# Screening crystals of space group Cmcm for a target value of the Young's modulus

Using PET-MAD-S 1.6 in UPET 0.3.1, the Young's modulus is calculated for one candidate after another, in order to find which of 11 crystals of space group Cmcm reaches 101.80 GPa within 6.00 GPa. The values of mean nearest-neighbour distance from earlier calculations are collected in the following table.

| candidate | mean nearest-neighbour distance (Å) |
|---|---|
| Al6Cu2Ru | 2.5075 |
| Na2AgSb | 2.9414 |
| NbCu | 2.5974 |
| NaY2CuS4 | 2.5563 |
| CsLaZnTe3 | 2.9670 |
| TlCdI3 | 3.0972 |
| HfTiCu2Ge2 | 2.5619 |
| Ca2AuC | 2.6578 |
| BaAsF | 2.5994 |
| InPbI3 | 3.2645 |
| WSiGe | 2.6251 |

The choice is guided by earlier results for crystals of space group Cmcm: where the mean nearest-neighbour distance is larger, the Young's modulus mostly takes a smaller value.

For CsLaZnTe3, the first candidate, the calculation gives 21.04 GPa.

The value is too low. Taking Ca2AuC next, whose mean nearest-neighbour distance is 2.6578 Å and thus smaller, gives 56.55 GPa.

The result lies below the target. The next choice is therefore NaY2CuS4, whose mean nearest-neighbour distance of 2.5563 Å is smaller. Its result is 83.55 GPa.

To raise the result, the search moves to a smaller mean nearest-neighbour distance: Al6Cu2Ru, with 2.5075 Å, gives 99.35 GPa.

This crystal is therefore the one sought, and the search ends.